At which share of N replaced by P would the lattice parameter b of TaNO (P2_1/c) come to 5.02 Å, within 0.01 Å? We answered this with PET-OMAD-S runs in UPET. The available runs covered 0, 4.17, 6.25 and 12.5 % and no other settings.

The first run, at 12.5 %, gave 5.10 Å. With the first run at one end of the range and its value too high, the remaining settings all lay on one side. We ran 4.17 % next and obtained 5.05 Å.

The previous step fell short, so 0 %, further along, came next. It gave 5.02 Å. The value was within the tolerance, which ended the search.